Calculations with MACE at the MACE-MPA-0 level were used to find the strain along [0001] under uniaxial stress for which the uniaxial stress of Li2Mg4CoAu (R-3m) lies within 0.20 GPa of -2.51 GPa. I could run the calculations only at the following settings: -2.4, -1.2, +1.2 and +2.4 %.

At +2.4 %, the first calculation yielded 2.00 GPa.

The last result was too high, and because more stretching needs more tensile stress, the following run used +1.2 %. It returned 1.06 GPa.

From a straight line through the previous two runs, I estimated about -3.4 %. The nearest setting available was -2.4 %, where the value came out as -2.44 GPa.

This falls within the tolerance, and the search was complete.